## Screening of films with (100) faces for a target density of states near the Fermi level

The task is to find which of 15 films with (100) faces has a density of states near the Fermi level of 1.046 states/eV per atom, within 0.030 states/eV per atom. Single-candidate runs with PBE in Quantum ESPRESSO 7.5 are used.

The mean nearest-neighbour distance of each candidate, known from earlier calculations, is listed below.

| candidate | crystal structure | film | mean nearest-neighbour distance (Å) |
|---|---|---|---|
| AlNi4Si3(100) | – | 10 Å, Al at the surface | 2.30 |
| ZrBrCl(100) | P4/nmm | 7.0 Å | 2.61 |
| V3B2(100) | P4/mbm | 5.7 Å | 2.03 |
| Nb3B2(100) | P4/mbm | 12.4 Å | 2.18 |
| Nb2CN(100) | Imm2 | 9.0 Å | 2.15 |
| ZrTiN2(100) | C2/m | 13.3 Å | 2.14 |
| WP(100) | Pnma | 8.6 Å | 2.45 |
| CoMoSi(100) | Pnma | 12.1 Å | 2.35 |
| TiGe2(100) | Fddd | 3.8 Å | 2.54 |
| VMnO4(100) | Cmmm | 12.7 Å | 1.84 |
| Hf4ZnSi(100) | I422 | 6.6 Å | 2.71 |
| PtMo(100) | – | 11 Å, Mo at the surface | 2.70 |
| FeCoNi(100) | I4mm | 3.7 Å | 2.35 |
| NiGe(100) | Pnma | 10.8 Å | 2.37 |
| Ti4O5(100) | I4/m | 10.0 Å | 2.00 |

Earlier results for films with (100) faces show that those with a larger mean nearest-neighbour distance mostly have a higher density of states near the Fermi level. This guides the choice of candidates.

First, Nb2CN(100) is calculated, giving 0.609 states/eV per atom. This is too low, so a crystal with a larger mean nearest-neighbour distance is next: TiGe2(100), with a mean nearest-neighbour distance of 2.54 Å. It gives 0.688 states/eV per atom. Since the result falls short of the target, the search turns to Hf4ZnSi(100), whose mean nearest-neighbour distance is larger, at 2.71 Å. Its result is 1.061 states/eV per atom. This crystal satisfies the tolerance for the target value 1.046 states/eV per atom, which ends the search after three runs.